Strain along the line at right angles to a shortest lattice vector under uniaxial stress required for a target mean nearest-neighbour distance in VSnSe2S2 (single layer)

The question considered is which strain along the line at right angles to a shortest lattice vector under uniaxial stress brings the mean nearest-neighbour distance of VSnSe2S2 (single layer) to 2.497 Å, with a tolerance of 0.001 Å. It is answered by MACE-MPA-0 calculations in MACE. Results exist for the settings -1.5, -0.75, 0, +0.75 and +1.5 % only. Intermediate settings were not computed.

At +0.75 %, the initial calculation yields 2.505 Å. As stretching a crystal usually moves its atoms apart, and the value obtained so far was too high, the search continued with 0 %. The result was 2.502 Å. A straight line through the last two runs reaches the target at about −1.25 %. The nearest available setting is −1.5 %, which gives 2.497 Å. This value lies within the tolerance of the target, and the search stops after three runs.